The question is which of 11 crystals of three elements reaches a maximum zone-centre phonon frequency without LO shift of 452.81 cm⁻¹, with a tolerance of 30.00 cm⁻¹. Candidates are calculated individually with PET-MAD-S 1.6+D3(BJ) in UPET.

The volume per atom of each candidate is known from earlier calculations and is listed below.

```
candidate  structure  volume per atom (Å³)
ScAuF4          Cmmm                15.762
BaSiN2           R3m                15.303
Cs2GeH6        Fm-3m                17.514
Mo5Te2Se8         Cm                21.728
Zr3HfO8         Pmm2                11.143
HfPI            P3m1                27.048
AlIn2P3         P3m1                23.584
ScAl2F9       P4/mmm                13.332
AlGa4P5          I-4                19.997
AuBiCl4         C2/m                27.670
Ba3WO6           R-3                18.227
```

The candidates are crystals of three elements. For such crystals of three elements, earlier results link a larger volume per atom with a lower maximum zone-centre phonon frequency without LO shift in most cases. The choice relies on this link. The first candidate is AuBiCl4, with a maximum zone-centre phonon frequency without LO shift of 253.57 cm⁻¹. Since the value is below the target, a crystal with a smaller volume per atom is chosen next. This is AlIn2P3 (23.584 Å³), which gives 435.96 cm⁻¹. With this result the target of 452.81 cm⁻¹ is met, and the search stops after two runs.